Runs with PBE in SIESTA 5.4.2 determine the pressure at which KLaZr2O6 (P4/mmm) has a band gap of 3.060 eV, within 0.006 eV. Runs are possible at 0, 2.5, 5 and 10 GPa only.

Starting at 2.5 GPa, the calculation gives 2.978 eV. That falls short of the target. To learn which way to go, a second run at 0 GPa follows and returns 2.945 eV. By a linear estimate from the last two runs, the target lies at about 8.7 GPa. At the nearest setting, 10 GPa, the result is 3.058 eV. The value falls within the tolerance of the target, which ends the search.